The question addressed is which of 12 crystals that contain zinc has a band gap of 9.7 eV, within 0.2 eV. The band gap is calculated one candidate at a time with GLLB-SC in GPAW 26.7.0. The structures used here had been relaxed beforehand with PBEsol.

The mean atomic mass of each candidate is already known and is listed below.

```
candidate          mean atomic mass (u)
MgZn2Be2O5 (Cm)                    25.3
MgZn2SeS2 (Imm2)                   49.7
Mg3ZnCd2Se6 (Cm)                   69.7
BaZnAsF (P4/nmm)                   74.2
Zn3CdO4 (P3m1)                     46.6
Mg3ZnF8 (Cmmm)                     24.2
Mg2ZnO3 (Immm)                     27.0
Zn5Te4Se (I-4)                     91.6
ZnCdSe2 (Cm)                       83.9
Zn6CdHgS8 (P3m1)                   60.1
ZnAg2SnS4 (I-42m)                  66.0
ZnSnSeS (R3m)                      73.8
```

In choosing candidates, use is made of earlier results for crystals that contain zinc, in which a smaller band gap was mostly found where the mean atomic mass was higher.

A first calculation was made for ZnSnSeS, giving 1.2 eV.

Since the result was too low, Mg3ZnF8 was chosen next for its lower mean atomic mass of 24.2 u. A value of 9.8 eV was obtained.

With this result, the crystal sought is identified, and the search is stopped.